## Finding the biaxial strain in the (0001) plane that gives Zn2SeS (P3m1) a target density

At which biaxial strain in the (0001) plane does the density of Zn2SeS (P3m1) come to 4.626 g/cm³, within 0.008 g/cm³? This was determined from Stillinger-Weber calculations in LAMMPS. Runs can only be performed at the following settings: 0, +1, +2 and +3 %.

The first run, at 0 %, gives 4.685 g/cm³.

The value so far is too high. Since stretching a crystal usually lowers its density, the next run uses +1 %, which gives 4.629 g/cm³. That lies within the tolerance, and no further runs were needed.